# Finding the right biaxial strain in its plane for the film height of Bi2Te2Se (single layer)

The aim was a film height of 7.036 Å for Bi2Te2Se (single layer), within 0.009 Å, by adjusting the biaxial strain in its plane. All runs were LDA calculations in GPAW. We can run at -0.75, 0, +0.75 and +1.5 %, but not at anything in between or beyond those.

Starting at 0 %, I obtained 7.157 Å.

Too high, then, though from one point there's no telling which way to go. I therefore did a second run at +1.5 %, which came out at 7.037 Å.

That falls within the tolerance, so no further runs were needed.